The task is to find the biaxial strain in the (100) plane for which the volume per atom of BaZr2PbO6 (Amm2) equals 14.03 Å³, allowing 0.04 Å³. Runs are done with PBEsol in VASP 6.6.1. We are restricted to -3, -2, -1 and 0 %. Any other setting cannot be run.

Began at 0 % and got 14.56 Å³. −2 % next, because the value is too high and stretching a crystal usually gives it more volume. Result: 14.15 Å³.

Drawing a straight line through the last two points puts the target near −2.6 %. The closest setting on offer is −3 %. Result: 13.95 Å³. Neither −3 % nor −2 % is within tolerance, though the target (14.03 Å³) lies between their results and the two are neighbouring settings. The closer of the two is −3 %, with 13.95 Å³. By straight-line interpolation the target would be reached near −2.6 %.

All runs described above are listed below in the order in which they were made.

| strain (%) | volume per atom (Å³) |
|---|---|
| 0 | 14.56 |
| −2 | 14.15 |
| −3 | 13.95 |